Search for a given volume per atom in crystals that contain zinc

One candidate at a time, HISS runs in the unnamed plane-wave code look for a crystal among 11 crystals that contain zinc with a volume per atom of 22.32 Å³, within 0.50 Å³. Below, the mean atomic mass of each candidate, known in advance.

| candidate | structure | mean atomic mass (u) |
|---|---|---|
| NaZn2AlTe4 | I-42m | 86.39 |
| Zn3In3AsP2Te3 | Cm | 88.36 |
| ZnS | P6_3mc | 48.72 |
| ZnGeSb2 | I-42d | 95.38 |
| ZnInCuSe3 | Cm | 80.11 |
| ZnCd3S4 | P3m1 | 66.36 |
| ZnS | zinc blende | 48.72 |
| Y3Zn2Ag | P4/mmm | 84.22 |
| Y3Zn2Cu | P4/mmm | 76.84 |
| Ti3Zn2W | P4/mmm | 76.37 |
| HfZnN2 | P3m1 | 67.97 |

The choice is guided by earlier results for crystals that contain zinc: a higher mean atomic mass has mostly come with a larger volume per atom.

The first candidate, ZnInCuSe3, gives 23.92 Å³.

To come down, the next choice is Ti3Zn2W, whose mean atomic mass of 76.37 u is lower. It gives 15.64 Å³.

The linear estimate from the last two results is a mean atomic mass of about 79.39 u. The closest remaining candidate is Y3Zn2Cu, at 76.84 u: 22.56 Å³.

That matches the target of 22.32 Å³, so this is the crystal sought, found after three runs.